## Screening crystals that contain tantalum by density of states near the Fermi level

Which of 8 crystals that contain tantalum has a density of states near the Fermi level of 0.392 states/eV per atom, within 0.010 states/eV per atom? We calculated the density of states near the Fermi level one candidate at a time with PW91 in Quantum ESPRESSO. The geometries used here come from earlier relaxations with r2SCAN. The mean atomic mass, already known for every candidate, is listed below.

```
candidate         mean atomic mass (u)
Ta2AlGe (Immm)                  115.38
ZrTaC2 (P4/mmm)                  74.05
TaW2MoP4 (Amm2)                  96.06
TiTaRu2 (P4/mmm)                107.74
ZrTaGe2 (P4/mmm)                104.36
TaSi (Cmmm)                     104.52
Ta2SiGe (Immm)                  115.65
Ta2WSi6 (C222)                   79.36
```

Earlier results for crystals that contain tantalum show that those with a higher mean atomic mass mostly have a higher density of states near the Fermi level, which guides the choice among these candidates.

1. The first candidate is TiTaRu2, whose density of states near the Fermi level comes out as 0.820 states/eV per atom.
2. Since the result is too high, we chose ZrTaC2, whose mean atomic mass is lower at 74.05 u, and obtained 0.288 states/eV per atom.
3. A straight line through the last two results puts the target at a mean atomic mass of about 80.64 u. Of the remaining candidates, Ta2WSi6 (79.36 u) comes nearest, and it gives 0.273 states/eV per atom.
4. With Ta2WSi6 the value moved the wrong way, so the mean atomic mass is not the only factor at work, and we carried on with the remaining candidates. Since the result is too low, we chose TaW2MoP4, whose mean atomic mass is higher at 96.06 u, and obtained 0.389 states/eV per atom.

The target, 0.392 states/eV per atom, is thus matched within the tolerance, and the search ends with this crystal after four runs.